## Search among films with (010) faces that contain arsenic for a given ionisation energy

Using LDA in GPAW, candidates from 10 films with (010) faces that contain arsenic are calculated one after another until one has an ionisation energy of 5.50 eV, within 0.02 eV.

The mean nearest-neighbour distance of each candidate, known from earlier calculations:

```json
[
  {"candidate": "Ga3AlAs4(010)", "crystal structure": "Cm", "film": "9.9 Å", "mean nearest-neighbour distance (Å)": 2.4179},
  {"candidate": "Ga2InAs3(010)", "crystal structure": "Imm2", "film": "18.3 Å", "mean nearest-neighbour distance (Å)": 2.4564},
  {"candidate": "Ga3AsP2(010)", "crystal structure": "Imm2", "film": "17.5 Å", "mean nearest-neighbour distance (Å)": 2.3578},
  {"candidate": "Al2In2As3P(010)", "crystal structure": "Cm", "film": "10.2 Å", "mean nearest-neighbour distance (Å)": 2.4353},
  {"candidate": "In3As2P(010)", "crystal structure": "Imm2", "film": "6.3 Å", "mean nearest-neighbour distance (Å)": 2.5565},
  {"candidate": "AlGa2In2As5(010)", "crystal structure": "Cm", "film": "8.2 Å", "mean nearest-neighbour distance (Å)": 2.4601},
  {"candidate": "AlIn2As2P(010)", "crystal structure": "Cm", "film": "4.1 Å", "mean nearest-neighbour distance (Å)": 2.3985},
  {"candidate": "GaAlAs2(010)", "crystal structure": "Cm", "film": "6.0 Å", "mean nearest-neighbour distance (Å)": 2.4197},
  {"candidate": "AlIn3As4(010)", "crystal structure": "Cm", "film": "4.2 Å", "mean nearest-neighbour distance (Å)": 2.4805},
  {"candidate": "BaZn2As2(010)", "crystal structure": "Pnma", "film": "6.3 Å", "mean nearest-neighbour distance (Å)": 2.5712}
]
```

Earlier results show a pattern for films with (010) faces that contain arsenic. Those with a larger mean nearest-neighbour distance mostly have a lower ionisation energy, which guides the next pick.

In3As2P(010) is run first and yields 5.20 eV. Too low, so next is AlGa2In2As5(010), with its smaller mean nearest-neighbour distance (2.4601 Å). It comes out at 5.22 eV. Too low. Next comes Ga3AlAs4(010), with a smaller mean nearest-neighbour distance of 2.4179 Å, giving 5.40 eV. On a straight line through the last two points, the target lies near a mean nearest-neighbour distance of 2.3945 Å. AlIn2As2P(010) (2.3985 Å) is nearest and yields 5.55 eV. No match found. The expected mean nearest-neighbour distance runs from 2.3985 Å to 2.4179 Å, based on the results so far and the search rule. No untried candidate lies in this interval. The nearest result was that of AlIn2As2P(010), at 5.55 eV.